Matching a target change in volume per atom within bismuth-doped crystals

Among 11 bismuth-doped crystals, I look for one whose change in volume per atom is 2.52 % within 0.10 %. Each candidate gets its own r2SCAN calculation in VASP 6.6.1.

The table gives the distance to the site's neighbours of each candidate, taken from earlier calculations.

| candidate | crystal structure | defect | mean distance to neighbours (Å) |
|---|---|---|---|
| HgSe | zinc blende | Bi-doped, cell of 32 atoms | 2.796 |
| CdCu2SnS4 | I-42m | Bi-doped, cell of 32 atoms | 2.638 |
| W2B | I4/mcm | Bi-doped, cell of 24 atoms | 2.864 |
| CaSe | rock salt | Bi-doped, cell of 32 atoms | 3.030 |
| Si | C2/m | Bi-doped, cell of 32 atoms | 2.684 |
| Mg2ZnO3 | P-3m1 | Bi-doped, cell of 24 atoms | 2.348 |
| Cd3TeS2 | P3m1 | Bi-doped, −3% biaxial strain in the (0001) plane, cell of 24 atoms | 2.814 |
| SiC | P3m1 | Bi-doped, cell of 40 atoms | 2.152 |
| PdIrGe | P4/nmm | Bi-doped, cell of 24 atoms | 2.675 |
| SnSeS | I4_1md | Bi-doped, cell of 24 atoms | 2.806 |
| TiNb2MoN4 | P-6m2 | Bi-doped, cell of 32 atoms | 2.385 |

In earlier results for bismuth-doped crystals, the change in volume per atom mostly went down when the distance to the site's neighbours went up. This guides the search.

First I calculate Bi-doped PdIrGe and get 2.92 %. The result is above the target. Next is Bi-doped HgSe, with a larger distance to the site's neighbours of 2.796 Å, which gives 1.57 %. Drawing a straight line through the last two points, I expect the target near a distance to the site's neighbours of 2.711 Å. I take Bi-doped Si, at 2.684 Å the nearest one left, and get 2.49 %. The result lies within the tolerance, so this crystal is the one sought.